## Finding the biaxial strain in the (001) plane at which Al2GaInN4 (Cm) has the desired in-plane stress

For Al2GaInN4 (Cm), the biaxial strain in the (001) plane is sought at which the in-plane stress equals 5.9 GPa to within 0.6 GPa. The calculations use PBEsol in VASP. The runs are restricted to the settings -2, -1, +1 and +2 %. Intermediate values cannot be computed.

A first run is made at +1 %. It gives 3.1 GPa. It is known that more stretching needs more tensile stress. With the current value too low, this points to +2 % as the next setting, which gives 6.0 GPa. Since this is within the tolerance, the search is closed, having taken two runs in total. For exactly 5.9 GPa, interpolation between the runs gives a setting of about +1.97 %.